## Tuning WMoO6 (P4cc) to a target strain normal to the plane by way of the biaxial strain in the (001) plane

Target: a strain normal to the plane of -0.163 % for WMoO6 (P4cc), within 0.030 %, to be reached by adjusting the biaxial strain in the (001) plane. Runs use PBEsol in Quantum ESPRESSO. The settings open to us are limited to -1, -0.5, +0.5 and +1 %.

The first run, at -1 %, gives 0.384 %. Current result too high, and a crystal that is stretched in a plane usually gets thinner across it, so the search moves to -0.5 %. Result: 0.179 %. By a straight line through the last two points, the target lies at about +0.33 %. The run at +0.5 %, the closest setting available, gives -0.156 %. Target reached within the tolerance after three runs, so no further runs are needed.